We want the mean nearest-neighbour distance of Sc2Ge2O7 (C2/m) to come to 1.806 Å, give or take 0.002 Å, and we look for the pressure that does this. Each run is an r2SCAN calculation in VASP. Keep in mind that runs are possible only at 0, 3, 6 and 9 GPa.

The starting run at 6 GPa comes out at 1.794 Å.

The current value is too low, and since pressure usually brings the atoms closer together, we choose 0 GPa for the next run. It yields 1.809 Å.

Between 0 GPa and 6 GPa the result crosses the target, so we go to 3 GPa and obtain 1.801 Å.

The settings 0 GPa and 3 GPa are neighbours, and 1.806 Å lies between their results. Since neither is close enough, we report 0 GPa as the nearest, with 1.809 Å. A straight line between the two results would give 1.806 Å at about 1.1 GPa.

For reference, all of these runs are collected here in the order they were carried out.

```
pressure (GPa)  mean nearest-neighbour distance (Å)
6                                             1.794
0                                             1.809
3                                             1.801
```